Search over biaxial strain in the (110) plane for a chosen band gap of Ge4SnTe2Se3 (I4mm)

Calculations with r2SCAN in VASP 6.6.1 were used to find at which biaxial strain in the (110) plane the band gap of Ge4SnTe2Se3 (I4mm) came to 0.33 eV, within 0.01 eV. The runs were restricted to the following settings: -2, -1, 0, +1 and +2 %.

The search began at 0 %, where the calculation gave 0.38 eV. The result exceeded the target, but one run alone did not indicate the direction. A second run at +1 % gave 0.40 eV.

A linear estimate from the last two runs gave about −2.5 %, and the calculation was therefore made at −2 %, the nearest setting, yielding 0.26 eV. The runs at −2 % and 0 % enclosed the target. A run at −1 %, lying between them, gave 0.33 eV. This lay within the tolerance, and no further settings were tried.